Among 9 crystals that contain copper, one is sought whose minimum optical phonon frequency equals 32.46 cm⁻¹ within 4.00 cm⁻¹. Each candidate is calculated in turn with PBE in SIESTA.

The table below lists the volume per atom of each candidate, taken from earlier calculations.

```
candidate            volume per atom (Å³)
Cu2AgPt (P4/mmm)                    14.25
Cu2SbBr (R-3m)                      19.90
ZrAl2Cu (P4/nmm)                    16.83
Co2CuMo (P4/mmm)                    12.02
Cu2GeO4 (I-42m)                     12.40
Cu2Pt (P-3m1)                       13.40
Cu3Ag3Sn2 (Pm)                      17.34
MgCu2 (cubic Laves)                 14.50
Ga2CuPt (P4/mmm)                    14.97
```

Earlier results for crystals that contain copper show that those with a larger volume per atom mostly have a lower minimum optical phonon frequency. This guides the choice of candidates.

The search begins with Cu3Ag3Sn2, and the calculation gives 73.33 cm⁻¹. Because the last result is too high, the search moves to a crystal with a larger volume per atom, namely Cu2SbBr (19.90 Å³). The result is 29.39 cm⁻¹. That result is within the tolerance, so this is the crystal that was sought.